The aim here is to find the share of Co replaced by Rh at which AlCo (CsCl type) has a lattice parameter c of 4.926 Å, within 0.020 Å, using PBEsol calculations in Quantum ESPRESSO 7.5. The workflow supports runs at the following settings only: 0, 33.3, 66.7 and 100 %.

We start at 100 %, which gives 5.153 Å. The first run used a setting at the end of the available range, and its result was too high. Only settings on one side therefore remain, and the next to try is 33.3 %, which gives 5.002 Å. Since the value has moved towards the target but not reached it, 0 % is tried next, with a result of 4.884 Å. No setting meets the tolerance. The target of 4.926 Å lies between the results for the neighbouring settings 0 % and 33.3 %, but neither is close enough. The nearer is 0 %, at 4.884 Å. A straight line between the two results reaches the target at about 12 %.

A complete list of the runs, in chronological order, is given below.

```
share replaced (%)	c (Å)
100	5.153
33.3	5.002
0	4.884
```